**Finding the biaxial strain in its plane that gives SiP (single layer) its wanted mean nearest-neighbour distance**

For SiP (single layer), we search for the biaxial strain in its plane that brings the mean nearest-neighbour distance to 2.2762 Å, within 0.0020 Å. Each run uses r2SCAN in VASP 6.6.1. The available runs use -2, -1, 0, +1 and +2 %, and nothing lies in between.

The search begins at 0 %, which gives 2.2617 Å.

So far the value is too low. We know that stretching a crystal usually moves its atoms apart. This points to +1 % as the next setting, and it yields 2.2693 Å.

A linear estimate gives about +1.9 %. Since +2 % is the nearest available setting, we run it and get 2.2771 Å.

The result falls within the tolerance, which completes the search.